At which biaxial strain in the (100) plane does the in-plane stress of Sc3Al2N5 (C2/m) reach 7.0 GPa, within 1.0 GPa? This was determined by PET-OMAD-S calculations in UPET. Only the following settings can be computed: -3, -1.5, +1.5 and +3 %.

The value obtained at -1.5 %, the starting point, is -7.5 GPa. The result up to this point is too low. Given that more stretching needs more tensile stress, the setting +1.5 % is taken next, and it gives 6.7 GPa. The tolerance is satisfied with this run, which concludes the search after two runs.